### Tuning the density of GaAs (wurtzite) by strain along [0001] under uniaxial stress

Using LAMMPS 22 Jul 2025 with Tersoff, runs at several values of the strain along [0001] under uniaxial stress are made until the density of GaAs (wurtzite) is within 0.006 g/cm³ of 5.242 g/cm³. Runs are available only at the following settings: 0, +1.2, +2.4 and +3.6 %.

The first run, at 0 %, gives 5.319 g/cm³. Going to +1.2 % is the natural next step, because the value is too high and stretching a crystal usually lowers its density. The run at +1.2 % gives 5.290 g/cm³.

Drawing a straight line through the last two results puts the target near +3.2 %. The closest setting on offer is +3.6 %, and it gives 5.230 g/cm³. The target lies between the results at +1.2 % and +3.6 %, so the next run is at +2.4 %, between the two. It gives 5.260 g/cm³. No setting meets the tolerance. The target of 5.242 g/cm³ lies between the results for +2.4 % and +3.6 %, but neither is close enough. The closest is +3.6 %, with 5.230 g/cm³. A straight line between the two results reaches 5.242 g/cm³ at about +3.1 %.

All runs from this section are collected below, in the order in which they were made.

\begin{tabular}{lr}
\hline
strain (\%) & density (g/cm³) \\
\hline
0 & 5.319 \\
1.2 & 5.290 \\
3.6 & 5.230 \\
2.4 & 5.260 \\
\hline
\end{tabular}